The volume per atom of Hf3Ti2NbN6 (Amm2) as a function of strain along [100] under uniaxial stress

We seek the strain along [100] under uniaxial stress for which the calculated volume per atom of Hf3Ti2NbN6 (Amm2) equals 11.037 Å³ within 0.020 Å³. All runs use PET-MAD-S 1.6 in UPET. For this question, the available settings are 0, +1.5, +3 and +4.5 % only.

At +4.5 %, the starting point, the result is 11.273 Å³.

Result so far: too high. Physical basis for the next step: stretching a crystal usually gives it more volume. Next setting: +1.5 %, giving 11.048 Å³.

This is within the tolerance, so the search ends.